The task: among 14 crystals that contain selenium, find one whose band gap is 0.906 eV, within 0.060 eV. We run PBE in GPAW for one crystal at a time. We did not relax the structures with the same method. That step was done with PBEsol. For each candidate we already know the mean atomic mass. The table lists it.

\begin{tabular}{lrr}
\hline
candidate & structure & mean atomic mass (u) \\
\hline
ZnCdCu4Si2Se8 & Pm & 70 \\
GaInSe3 & R32 & 84 \\
NaAsTeSe & P3m1 & 76 \\
Zn2SeS & Cm & 60 \\
Cd6Te3SeS2 & P31m & 100 \\
CrPb2TeSe2 & P3m1 & 125 \\
Hg2SeS & P3m1 & 128 \\
ZnSnSe2 & Pm & 86 \\
Sn2Pb2SeS3 & I4/mmm & 103 \\
Mg3HgSe4 & Pm & 74 \\
Lu2GaInSe6 & P-6m2 & 101 \\
Mg3Zn2CdSe6 & P31m & 66 \\
ZnGa2Se4 & I-4 & 74 \\
ZnIn2Se4 & I-42m & 87 \\
\hline
\end{tabular}

To choose, we use what earlier results show for crystals that contain selenium. Those with a higher mean atomic mass mostly have a smaller band gap.

1. We start with Mg3Zn2CdSe6. The result is 1.590 eV.
2. Too high. The next candidate should have a higher mean atomic mass. We choose ZnIn2Se4, whose mean atomic mass is 87 u, and get 0.905 eV.

So the search ends here, after two runs. This is the crystal we wanted.